# Tuning the lattice parameter c of HgCdTe2 (P3m1) by share of Te replaced by Se

We want to find the share of Te replaced by Se at which the lattice parameter c of HgCdTe2 (P3m1) reaches 7.3026 Å, within 0.0200 Å. To answer this, we run calculations with PBEsol in VASP. Our runs are limited to the settings 0, 12.5, 50, 75 and 100 %.

The search starts at 12.5 %, where the result is 7.4761 Å. Because the result is too high and one run gives no direction, we add a run at 75 %, which yields 7.1855 Å. The last two runs suggest, by a straight line, that the target lies at about 50 %. We therefore run at 50 %, the closest available choice, and get 7.3038 Å. The search stops here, with three runs in total, because this value matches 7.3026 Å closely enough.